## Screening crystals that contain barium by effective electron mass

Here the target is an effective electron mass of 0.53 mₑ, within 0.02 mₑ. There are 12 crystals that contain barium to choose from. We work through them one at a time with LDA in GPAW 26.7.0. Before these calculations, each crystal structure had been relaxed with PBEsol.

Earlier calculations give the minimum direct gap of each candidate. They are listed below.

| candidate | structure | minimum direct gap (eV) |
|---|---|---|
| BaTiO3 | Amm2 | 2.350 |
| BaO2 | I4/mmm | 1.969 |
| BaSn2PbO6 | I4mm | 0.941 |
| BaCaTi2O6 | P4/mmm | 2.044 |
| Ba2GeTe3 | P-3m1 | 0.552 |
| BaSrZr2O6 | Fm-3m | 3.181 |
| Ba2ZrTiO6 | P4mm | 2.405 |
| Ba2TiPbO6 | P4mm | 1.580 |
| BaMg2Sb2 | P-3m1 | 1.462 |
| BaSnO3 | cubic perovskite | 1.169 |
| BaSb2O6 | P-31m | 3.112 |
| BaCu4PbO4 | I-4m2 | 1.587 |

We use a rule from earlier results for crystals that contain barium. A larger minimum direct gap usually comes with a larger effective electron mass. This guides the choice. Our first choice is BaMg2Sb2. The calculation gives 0.31 mₑ. The result is below the target. We move to BaTiO3, with a larger minimum direct gap of 2.350 eV. Its result is 0.67 mₑ. The last two results, joined by a straight line, point to a minimum direct gap of roughly 2.005 eV. Next: BaO2 (1.969 eV), result 0.54 mₑ. This crystal meets the target of 0.53 mₑ. The search is complete.